## Selecting among crystals of space group P3m1 by minimum direct gap

Which of 11 crystals of space group P3m1 has a minimum direct gap of 1.40 eV, within 0.10 eV? We answer this by calculating the minimum direct gap of one candidate after another with revPBE in VASP. The calculations start from structures previously relaxed with PBE. Below, each candidate is listed with its known mean atomic mass.

```
candidate  mean atomic mass (u)
SiSn3O8                   42.68
YAl4BN6                   24.31
Al3In2BN6                 33.79
Si5Ge3                    44.79
Al2CS                     24.51
SiGe3O8                   31.16
SiC3O8                    16.01
Al3Ga2BN6                 26.27
Cd2TeSe                  107.85
Sc2CS                     33.50
Y2Al3BN6                  29.47
```

Among crystals of space group P3m1, a higher mean atomic mass mostly goes with a smaller minimum direct gap, according to earlier results. The search uses this trend. As the first candidate, Al3In2BN6 has a minimum direct gap of 0.27 eV. Since the result falls short of the target, the next candidate has a lower mean atomic mass. This is SiC3O8 (16.01 u), which gives 2.13 eV. From the last two results, a linear estimate suggests a mean atomic mass of about 22.99 u. Among the remaining crystals, YAl4BN6 (24.31 u) is closest, and its value is 2.78 eV. The value for YAl4BN6 lies further from the target than expected from the mean atomic mass. This shows that the mean atomic mass is not all that counts. The search proceeds. To lower the result, we select Sc2CS, with a higher mean atomic mass of 33.50 u. Its value is 1.38 eV. With a result matching 1.40 eV, this crystal is the one sought, identified after four runs.